## The pressure at which Sr2TiNbO6 (P4/mmm) attains a given mean nearest-neighbour distance

The pressure is sought at which Sr2TiNbO6 (P4/mmm) has a mean nearest-neighbour distance of 2.1308 Å, within 0.0010 Å, using calculations with MACE-MPA-0 in MACE. No settings other than 0, 2, 4 and 6 GPa were accessible to the calculations.

At 0 GPa, the first run yields 2.1462 Å.

The result is too high, and because pressure usually brings the atoms closer together, the search moves to 2 GPa, where the value is 2.1381 Å.

By a linear estimate from the last two runs, the target lies at about 3.8 GPa. The nearest setting, 4 GPa, yields 2.1305 Å.

The result meets the target of 2.1308 Å within the tolerance, so the search stops here.